### Determination of the pressure at which SiC (zinc blende) attains a specified density

A value of the pressure is sought for which SiC (zinc blende) has a density of 3.24 g/cm³, within 0.01 g/cm³. The density is calculated with MEAM using LAMMPS. Calculations are available only at the settings 0, 2, 4 and 8 GPa.

At 0 GPa, a value of 3.21 g/cm³ is obtained. Because pressure raises the density, a value that is too low indicates on which side the search should continue. Accordingly, 4 GPa is tried next, and 3.27 g/cm³ is obtained. On a straight line through the last two results the target lies near 2.0 GPa. This is approximated by 2 GPa, which gives 3.24 g/cm³. With this result inside the tolerance, the search is complete after three runs.